## Search over biaxial strain in the (0001) plane for the target band gap of AlGa3O6 (R3)

At which biaxial strain in the (0001) plane does the band gap of AlGa3O6 (R3) reach 2.83 eV, within 0.03 eV? We answer this with PBE+D3 calculations in CP2K. The available runs cover -2, -1, 0, +1 and +2 % and no other settings.

A first run at 0 % returns 3.02 eV. To find the direction after a result above the target, we run at -1 % and obtain 3.17 eV. A straight line through the last two runs reaches the target at about +1.3 %. The nearest available setting is +1 %, which gives 2.85 eV. The result matches the target of 2.83 eV within the tolerance, and the search stops after three runs.